### Searching among crystals that contain barium for a wanted volume per atom

Our goal is a volume per atom of 28.986 Å³, within 0.600 Å³, and the candidates are 9 crystals that contain barium. Each is calculated separately with r2SCAN+D3(BJ)-ATM using the unnamed plane-wave code. We already have the mean atomic mass for all candidates, and it is listed below.

<table>
<tr><th>candidate</th><th>mean atomic mass (u)</th></tr>
<tr><td>KBa4P3O (I4/mcm)</td><td>77.5</td></tr>
<tr><td>Ba3Ti2SnO9 (Cmmm)</td><td>51.4</td></tr>
<tr><td>Ba2TaBiO6 (Fm-3m)</td><td>76.1</td></tr>
<tr><td>BaPdS2O (Cmcm)</td><td>64.8</td></tr>
<tr><td>Ba2HfTiO6 (Amm2)</td><td>59.7</td></tr>
<tr><td>BaSnS2 (P2_1/c)</td><td>80.0</td></tr>
<tr><td>Ba2ScTaO6 (Fm-3m)</td><td>59.7</td></tr>
<tr><td>BaSrO2 (P4/mmm)</td><td>64.2</td></tr>
<tr><td>Ba2ZrO4 (I4/mmm)</td><td>61.4</td></tr>
</table>

Among crystals that contain barium, a higher mean atomic mass has mostly gone together with a larger volume per atom in earlier results, and the search uses this to decide which candidate to try.

Taking BaSrO2 first, we obtain 19.204 Å³. Since the value lies below the target, we turn to a crystal with a higher mean atomic mass, namely BaSnS2 with 80.0 u, and obtain 29.007 Å³. This is within the tolerance around the target of 28.986 Å³, so the crystal sought has been found.